The task is to find, among 8 crystals that contain niobium, a crystal whose minimum direct gap is 2.0 eV. A deviation of 0.1 eV is allowed. The calculations use r2SCAN+rVV10 in VASP, one crystal after another. Before these calculations, the structures had been relaxed with LDA. For every candidate we already know the mean atomic mass. The table gives it.

| candidate | structure | mean atomic mass (u) |
|---|---|---|
| Li2TaNbO6 | C2/m | 38.4 |
| K2TaNbO6 | P4/mmm | 44.8 |
| NbAlO4 | P-4m2 | 30.6 |
| Li2TaNbO6 | R-3 | 38.4 |
| LuNbO4 | P-4m2 | 55.3 |
| NbInPb2O6 | P4/mmm | 71.8 |
| ScNbO4 | P-4m2 | 33.6 |
| YNbO4 | P-4m2 | 41.0 |

Among crystals that contain niobium, a higher mean atomic mass mostly goes with a smaller minimum direct gap. This is known from earlier results, and it guides our choice.

We start with YNbO4. The result is 2.6 eV. The value exceeds the target. Next is LuNbO4, with a higher mean atomic mass, namely 55.3 u. The calculation gives 2.6 eV. We are too high. A crystal with a higher mean atomic mass should help. NbInPb2O6 has 71.8 u and gives 2.0 eV. So this is the crystal we wanted. The search took three runs.